Let us find, among 9 crystals that contain sulfur, one whose bulk modulus is 35.7 GPa within 1.0 GPa. We calculate the candidates one by one with PET-OMat-S in UPET.

Here is the mean nearest-neighbour distance of each candidate, taken from earlier calculations.

| candidate | mean nearest-neighbour distance (Å) |
|---|---|
| MgHg5S6 (P3m1) | 2.5643 |
| MnS (rock salt) | 2.4867 |
| LiZr2S4 (C2/m) | 2.5803 |
| CsLi2AuS2 (C2/m) | 2.5261 |
| Mg2Zn2CdS5 (R3m) | 2.4115 |
| Sc3BePS4 (P-43m) | 2.3037 |
| Hg3Te2S (P3m1) | 2.7380 |
| Ge4SnTe4S (Cm) | 2.7536 |
| Mg4TeSeS2 (P3m1) | 2.5280 |

Among crystals that contain sulfur, a larger mean nearest-neighbour distance has mostly gone with a lower bulk modulus in earlier results, which tells us where to look. Our first calculation is for Sc3BePS4, and it gives a bulk modulus of 76.1 GPa. That's above the target. Next is LiZr2S4, whose mean nearest-neighbour distance is larger at 2.5803 Å, and it gives 43.2 GPa. Since the result exceeds the target, the next candidate has a larger mean nearest-neighbour distance. This is Hg3Te2S (2.7380 Å), which gives 36.4 GPa. The result is close enough, so the search can stop here with this crystal.